Question: at which biaxial strain in the (001) plane does the density of Si5Ge3 (Pmm2) reach 3.48 g/cm³, within 0.01 g/cm³? Answered by calculations with PBEsol in GPAW. Only the following settings are open for runs: 0, +1, +2 and +3 %.

Run 1, at 0 %, gives 3.52 g/cm³. Current value: too high. Since stretching a crystal usually lowers its density, the next setting is +2 %. Result: 3.44 g/cm³.

A linear estimate gives about +1.0 %. Run at +1 %, nearest possible: 3.48 g/cm³. That meets the target 3.48 g/cm³ within tolerance. Search stopped after three runs.

Each of the runs above appears in the following table, earliest first.

```
strain (%),density (g/cm³)
0,3.52
2,3.44
1,3.48
```